The question was which of 17 crystals that contain oxygen had a volume per atom of 14.0 Å³, within 0.2 Å³. I calculated the volume per atom for one candidate at a time with PBE+U in VASP.

For every candidate the mean atomic mass was already available, as listed below.

| candidate | structure | mean atomic mass (u) |
|---|---|---|
| KErMnO4 | P4/nmm | 46.5 |
| LaFe4Bi3O12 | Pm | 59.1 |
| V2WO8 | Cm | 37.6 |
| Ba2CaMoO6 | Fm-3m | 50.7 |
| Y2MnNiO6 | P2_1/c | 38.7 |
| Mn3Pb2O8 | R-3m | 54.4 |
| MgCo2SnO6 | Amm2 | 35.7 |
| Sr2MnNiO5 | Ima2 | 41.0 |
| Na2TaMn3O8 | P6_3mc | 37.1 |
| RbFeSnO4 | P31c | 46.3 |
| Mn5Cr3O12 | R-3 | 31.1 |
| NaMn2O4 | Pnma | 28.1 |
| Mn2NiMoO6 | R3 | 36.1 |
| La2FeCoO6 | P2_1/c | 48.9 |
| Mg2CrAs2O9 | Iba2 | 28.2 |
| MgCr8Fe3O16 | P-4m2 | 30.8 |
| La3ScMn2O8 | P4mm | 50.0 |

I relied on a trend seen in earlier results for crystals that contain oxygen: a higher mean atomic mass mostly came with a larger volume per atom.

I started with MgCr8Fe3O16, which gave 11.1 Å³. The result was below the target, so the next candidate needed a higher mean atomic mass. I chose Sr2MnNiO5 (41.0 u), which gave 13.9 Å³. That was within the tolerance of the target, so this crystal was the one I was looking for.